**The biaxial strain in the (001) plane that gives Mo4Te7Se (Pm) a chosen band gap**

At which biaxial strain in the (001) plane does the band gap of Mo4Te7Se (Pm) reach 1.04 eV? A deviation of 0.01 eV is allowed. The runs use HSE06@PBE in GPAW. These calculations used fixed structures. They had been relaxed earlier with rev-vdW-DF2. The settings at which a calculation may be performed are restricted to -1.5, 0, +1.5 and +3 %.

The search begins at 0 %. There the value is 1.08 eV. The value is too high. With one run, the direction is open. A second run at +1.5 % yields 1.04 eV. This is within the tolerance. The search ends here.